**Controlling the strain normal to the plane of Sr2ScNbO6 (Amm2) by biaxial strain in the (010) plane**

At what biaxial strain in the (010) plane does the strain normal to the plane of Sr2ScNbO6 (Amm2) reach 1.17 % within 0.20 %? Runs with PBEsol in VASP settle this. Calculations are available only at -3, -1.5, +1.5 and +3 %, so the answer must be chosen from these settings.

The first run, at -3 %, gives 2.27 %.
It is known that a crystal that is stretched in a plane usually gets thinner across it. The present value is too high, so the search moves to -1.5 % and obtains 1.07 %.
The target of 1.17 % is thereby reached within the tolerance, after two runs in total.
Interpolating between the calculated settings, 1.17 % itself corresponds to roughly -1.62 %.